The question is which biaxial strain in the (001) plane brings the density of CaMgTa2N4 (I-4m2) to 9.16 g/cm³, within 0.02 g/cm³. It is answered with PBE in Quantum ESPRESSO. Values are available at -2.25, -1.5, -0.75 and 0 %. Other settings have no entries.

Run 1 is at 0 %. The result is 8.95 g/cm³.
The last value was too low. It is known that stretching a crystal usually lowers its density. The next run therefore uses -0.75 %, and the result is 9.05 g/cm³.
A linear estimate from the last two runs gives about -1.57 %. We run at the nearest setting, -1.5 %, and get 9.16 g/cm³.
That is within the tolerance. In total the search took three runs.